Calculations with B3LYP (VASP) were run on one candidate after the other to find which of 13 crystals of space group P3m1 has a band gap of 1.329 eV, with a tolerance of 0.100 eV. Prior to computing the properties, each structure was relaxed with PBEsol. For each candidate, the known mean atomic mass is given in the following table.

| candidate | mean atomic mass (u) |
|---|---|
| AlIn2As3 | 80.2 |
| LuScO3 | 53.6 |
| AlIn3As4 | 83.9 |
| In3P2N | 70.1 |
| GaIn2N3 | 56.9 |
| AlIn2N3 | 49.8 |
| Sc2AlGaN4 | 30.3 |
| ScAlN2 | 25.0 |
| MgGeN2 | 31.2 |
| AlGaInSb3 | 96.1 |
| Zn2CdTe2Se | 96.2 |
| YScAlN3 | 33.8 |
| Zn2SeS | 60.4 |

In earlier results for crystals of space group P3m1, a higher mean atomic mass usually came with a smaller band gap. Candidates were selected with this in mind. The search opens with LuScO3, whose band gap comes out at 5.724 eV. Too high. A crystal with a higher mean atomic mass is chosen, Zn2CdTe2Se (96.2 u), and gives 1.421 eV. Because this result lies within the tolerance, this crystal is the one sought, identified after two runs.